We look for the biaxial strain in the (010) plane that brings the density of WMoTeS3 (Imm2) to 7.52 g/cm³ within 0.01 g/cm³, using PBE+D3(BJ) in VASP 6.6.1. The set of possible settings consists of -2.25, -1.5, -0.75 and 0 % and nothing in between.

We start at 0 % and obtain 7.25 g/cm³.
The current result is too low. We use the fact that stretching a crystal usually lowers its density and choose -1.5 % as the next setting. This run gives 7.43 g/cm³.
The linear estimate from the last two runs points to about -2.25 %. We run at -2.25 %, the closest available setting, and obtain 7.52 g/cm³.
That is close enough to the target 7.52 g/cm³, and the search ends. It takes three runs in total.